# On the pressure at which NbInS4 (Cmmm) attains a prescribed change in volume per atom

We seek the pressure at which NbInS4 (Cmmm) attains a change in volume per atom of -9.75 %, within 0.30 %, using CHGNet 0.3.0 calculations in the chgnet package. Calculations are, however, available only at 2, 4, 6 and 8 GPa, so the answer must be drawn from these settings alone.

We begin at 4 GPa, which gives -7.14 %. The result lies above the target, but one run cannot indicate the direction to move. A second run at 6 GPa gives -9.62 %. The target of -9.75 % is reached at 6 GPa, with a value of -9.62 %, after two runs.